Target band gap for CS2 (P4_2/mnm): a search over the biaxial strain in the (001) plane

The aim here is to find the biaxial strain in the (001) plane that gives CS2 (P4_2/mnm) a band gap of 4.130 eV within 0.005 eV. All calculations were done with HSE06+D3 in VASP. Only 0, +0.75, +1.5 and +2.25 % can be used as settings.

Starting at 0 %, I obtain 4.056 eV.
The value from the first run, taken at an end of the range, was too low. The settings left to try all lie on the same side of it. Of these, +0.75 % is next, with a result of 4.099 eV.
A linear estimate from the last two points gives about +1.29 %, so I chose the nearest available setting, +1.5 %. This yields 4.133 eV.
This is within the tolerance of the target, so I stopped the search here.